# Search over pressure for a prescribed lattice parameter a of Na (bcc)

Objective: find the pressure at which the lattice parameter a of Na (bcc) reaches 3.636 Å within 0.020 Å. Each run is a PET-OMAD-S calculation in UPET. Runs are available only at the following settings: 0, 2, 4, 6 and 8 GPa.

Starting at 4 GPa, the result is 3.780 Å. The current result is too high. It is known that pressure usually shortens the lattice parameters. Accordingly, 8 GPa is chosen next. Result: 3.583 Å.

A straight line through the last two runs reaches the target at about 6.9 GPa. The nearest available setting is 6 GPa, which gives 3.670 Å. The search ends without a setting that satisfies the tolerance. Adjacent settings 6 GPa and 8 GPa bracket the target of 3.636 Å, but both miss it by more than the tolerance. 6 GPa comes closest, with 3.670 Å. By linear interpolation, the target would be reached at about 6.8 GPa.